The goal is a minimum direct gap of 4.188 eV for Na5BrCl4 (R-3m), within 0.005 eV, by adjusting the biaxial strain in the (0001) plane. The runs below were done with PBEsol in Quantum ESPRESSO. Of all the settings one might want, only -2.4, -1.2, 0, +1.2 and +2.4 % can actually be computed.

A first run at 0 % comes out at 4.161 eV. The result falls short of the target, but one point gives no direction. A run at −2.4 % gives 4.093 eV.

From a straight line through the two most recent results, the target should be at about +1.0 %. The run at +1.2 %, as close as possible to that, gives 4.185 eV. This result is close enough to 4.188 eV, and the search ends after three runs.